# A search over the biaxial strain in the (0001) plane for a target in-plane stress in AlGaO3 (R3c)

The question here is at which biaxial strain in the (0001) plane the in-plane stress of AlGaO3 (R3c) reaches 7.516 GPa, within 0.800 GPa. Calculations with PBE in VASP 6.6.1 answer it. Keep in mind that we can only run the calculations at -1.6, -0.8, +0.8 and +1.6 %, so the answer has to be one of those settings.

Starting at -0.8 %, the value is -4.077 GPa. The current result is too low, and more stretching needs more tensile stress. Putting those two together, the next setting to try was +0.8 %. It gave 3.817 GPa. The last two points, joined by a straight line, hit the target at about +1.55 %. The nearest setting to that is +1.6 %, which comes out at 7.451 GPa. Since this is within the tolerance, the search is finished, with three runs in total.